## Finding the strain along [1-100] under uniaxial stress that gives SrGa2 (P6/mmm) a prescribed Fermi velocity

At what strain along [1-100] under uniaxial stress does the Fermi velocity of SrGa2 (P6/mmm) come to 6.14 ×10⁵ m/s? A result within 0.01 ×10⁵ m/s is accepted, and each run is made with SCAN in GPAW. Calculations can be carried out at the following settings only: -4.5, -3, -1.5 and 0 %.

The first run, at 0 %, gives 6.04 ×10⁵ m/s. The first run was made at the extreme setting, and the value obtained is too low. Only settings on one side remain, so -3 % is taken next. It gives 6.21 ×10⁵ m/s.

From a linear estimate based on the last two results, the target should be reached near -1.8 %. The run is therefore made at -1.5 %, the closest setting available, and 6.14 ×10⁵ m/s is obtained. This value is accepted, as it lies within the tolerance of the target.